### Searching among sheets that contain tin for a given effective electron mass

Among 8 sheets that contain tin, we look for one whose effective electron mass comes to 0.326 mₑ, allowing 0.010 mₑ. The effective electron mass is obtained with rev-vdW-DF2 in VASP 6.6.1, candidate by candidate.

Each candidate has a band gap known from earlier calculations. These values appear in the following table.

```
candidate	form	band gap (eV)
V2Sn3O8	3 layers	2.037
SnSe2	single layer	0.695
HfSn2SeS5	single layer	0.651
SnS2	single layer	1.485
SnO2	single layer	2.581
Sn4Te2SeS	single layer	0.609
MgSnO2	2 layers	1.351
Ge2Sn2Se3S	2 layers	0.692
```

Earlier results for sheets that contain tin show that those with a larger band gap mostly have a larger effective electron mass. This trend guides the choice of candidates.

For SnS2, the first candidate, the calculation gives 0.384 mₑ. Above the target as it is, this result calls for a crystal with a smaller band gap. The choice falls on MgSnO2, with 1.351 eV, which gives 0.558 mₑ. The result for MgSnO2 moved away from the target, against the rule of thumb, so the band gap is evidently not all that counts. The search therefore continues. Being too high, the value points to a smaller band gap. Accordingly, SnSe2 (0.695 eV) is calculated next, giving 0.329 mₑ. Here the target of 0.326 mₑ is met, and the crystal in question has been found after three runs.